## Screening crystals that contain calcium for a target elastic constant C33

In this example we search 14 crystals that contain calcium for one with an elastic constant C33 of 187.8 GPa, within 8.0 GPa. Each candidate's elastic constant C33 is calculated in turn with SevenNet-l3i5 in SevenNet 0.13.0.

Before we begin, it helps to look at the volume per atom of each candidate, known from earlier calculations.

| candidate | volume per atom (Å³) |
|---|---|
| BaCaFe2O6 (P4/mmm) | 12.2 |
| CaHf2SnO6 (P4/mmm) | 14.0 |
| Ca3TiBi2C (P-6m2) | 25.9 |
| Ca6SiGeO2 (P4/mmm) | 21.2 |
| K2CaF4 (I4/mmm) | 19.3 |
| BaCa4Si3 (P4/mmm) | 30.1 |
| CaSc2SnO6 (R-3) | 13.6 |
| Ca6SiSnO2 (P4/mmm) | 21.9 |
| CaCN2 (R-3m) | 14.9 |
| Ca2ZrPbO6 (P4/mmm) | 14.8 |
| CaSc2ZrO6 (R3) | 12.9 |
| CaMg2Bi2 (P-3m1) | 30.8 |
| Ca3ZnO4 (P4/mmm) | 13.2 |
| BaCaW2S6 (P4/mmm) | 22.1 |

For crystals that contain calcium, earlier results suggest that the elastic constant C33 is mostly lower where the volume per atom is larger. This is our guide in choosing the next candidate.

1. The search starts with CaSc2ZrO6, for which we obtain 197.8 GPa.
2. The result is above the target, so the next candidate should have a larger volume per atom. We choose CaHf2SnO6, with 14.0 Å³, and get 330.5 GPa.
3. For CaHf2SnO6, the result moved away from the target, not towards it. The volume per atom clearly does not tell the whole story, so the search goes on. We are above the target, so we go to Ca3TiBi2C, whose volume per atom is larger at 25.9 Å³. This gives 112.3 GPa.
4. If we draw a straight line through the last two results, the target falls at a volume per atom of roughly 21.8 Å³. The closest remaining candidate is Ca6SiSnO2 (21.9 Å³), which gives 101.6 GPa.
5. Against the rule of thumb, Ca6SiSnO2 takes us further from the target. This shows that volume per atom is not the only thing that matters, but we continue. We are below the target, so we go to CaCN2, whose volume per atom is smaller at 14.9 Å³. This gives 192.4 GPa.

This is close enough, so this crystal is our answer after five runs.